Using PBE in VASP, we search for the shear strain between [100] and [001] at which the mean nearest-neighbour distance of TiB (Pnma) equals 2.075 Å, give or take 0.001 Å. Since calculations could be done at 0, +2.25, +4.5 and +6.75 % only, the question must be answered among these values.

The search opens with a run at +6.75 %, which gives 2.071 Å. +2.25 % comes next, because the first run sat at an extreme of the range and fell short. It gives 2.079 Å. Drawing a straight line through the last two results, we expect the target near +4.5 %. We therefore run at +4.5 %, the closest available setting, and obtain 2.075 Å. This lies within the tolerance, so 2.075 Å counts as reached after three runs in total.